Finding the strain along [010] under uniaxial stress that gives Cs2Tl2Br3Cl3 (Fmm2) the wanted transverse strain

This memo describes a search for the strain along [010] under uniaxial stress at which Cs2Tl2Br3Cl3 (Fmm2) has a transverse strain of 0.303 %, within 0.030 %. Each run is a calculation with r2SCAN in VASP. Calculations can be run only at the following settings: -1.6, -0.8, +0.8 and +1.6 %.

The search begins at +0.8 %. The result is -0.136 %. With the result too low, the choice of the next setting follows from the fact that a crystal that is stretched in one direction usually shrinks across it. Running -1.6 % gives 0.305 %. The value falls within the tolerance of the target, which completes the search in two runs.